Finding the pressure that gave Al3Pt2 (P-3m1) a set electron mean free path at 300 K

Aim of this series: the pressure giving Al3Pt2 (P-3m1) an electron mean free path at 300 K of 35.92 nm within 0.30 nm, found from runs with PBEsol in the unnamed code. The runs were limited to 0, 5, 10 and 20 GPa. No other settings were possible.

The series began at 0 GPa, with a result of 29.45 nm. The first run had used a setting at one end of the range, and its result was too low. Only settings on one side were left, so 5 GPa came next. It gave 31.51 nm.

The last two results, joined by a straight line, put the target near 15.7 GPa. The next run was at 20 GPa, the closest available, and gave 35.98 nm. This result was close enough to the target of 35.92 nm, within the tolerance, and the search was finished.

Runs, in the order made:

| pressure (GPa) | electron mean free path at 300 K (nm) |
|---|---|
| 0 | 29.45 |
| 5 | 31.51 |
| 20 | 35.98 |